Tuning the mean nearest-neighbour distance of AgPt (R-3m) by thickness of a film with (11-20) faces

Calculations with EAM, performed in LAMMPS 22 Jul 2025, are used to determine the thickness of a film with (11-20) faces at which AgPt (R-3m) attains a mean nearest-neighbour distance of 2.636 Å, within 0.001 Å. Results may be obtained at 5.6, 6.9, 8.3 and 9.7 Å, but not at intermediate or other settings.

The first run, at 8.3 Å, gives 2.655 Å. Since the value is too high and its dependence on the setting is not yet known, a further run is made at 6.9 Å. It gives 2.649 Å. The next run continues in the same direction, to 5.6 Å, as the last step did not go far enough. It gives 2.636 Å. This result lies within the tolerance, and the search ended.

A complete list of the runs, in the order in which they were made, is given in the table below.

\begin{tabular}{lr}
\hline
thickness (Å) & mean nearest-neighbour distance (Å) \\
\hline
8.3 & 2.655 \\
6.9 & 2.649 \\
5.6 & 2.636 \\
\hline
\end{tabular}